At what biaxial strain in the (100) plane does the mean nearest-neighbour distance of CoIr2Ru3 (C2/m) come to 2.6137 Å, within 0.0020 Å? Calculations with PET-OMat-S in UPET answer this. The computed data cover only the settings -1, -0.5, 0, +0.5 and +1 %.

A first calculation at 0 % yields 2.6295 Å. With the current value too high, the search moves to -0.5 %, because stretching a crystal usually moves its atoms apart. This setting gives 2.6209 Å. A straight line through the last two runs reaches the target at about -0.92 %, and the nearest available setting, -1 %, gives 2.6124 Å. The target of 2.6137 Å is thus met within the tolerance.